# The biaxial strain in the (001) plane at which AlGaWO6 (P-42_1m) reaches the wanted strain normal to the plane

We looked for the biaxial strain in the (001) plane that brings the strain normal to the plane of AlGaWO6 (P-42_1m) to -0.30 %, with a tolerance of 0.06 %, using PBE in Quantum ESPRESSO. Our choice was restricted to the settings we could actually run, which were -1, -0.5, +0.5 and +1 %.

The first run, at -1 %, gives 0.63 %. Since a crystal that is stretched in a plane usually gets thinner across it and our value was too high, it made sense to try -0.5 % next. That run gave 0.31 %.

A straight line through the last two runs reaches the target at about +0.45 %. The nearest setting we can use is +0.5 %, and it gives -0.29 %. This is close enough to -0.30 %, and we are done after three runs.